### The density of RbMgF3 (P6_3/mmc) as a function of biaxial strain in the (0001) plane

At which biaxial strain in the (0001) plane does the density of RbMgF3 (P6_3/mmc) come to 3.90 g/cm³, within 0.01 g/cm³? We answer this with PBEsol calculations in GPAW. Runs are available at -1.2, 0, +1.2 and +2.4 % and at no other setting.

Our first run uses 0 % and returns 3.97 g/cm³.

It is known that stretching a crystal usually lowers its density. As the present result is too high, the search continues with +1.2 % and finds 3.90 g/cm³.

With this the search reaches 3.90 g/cm³ within the tolerance and stops.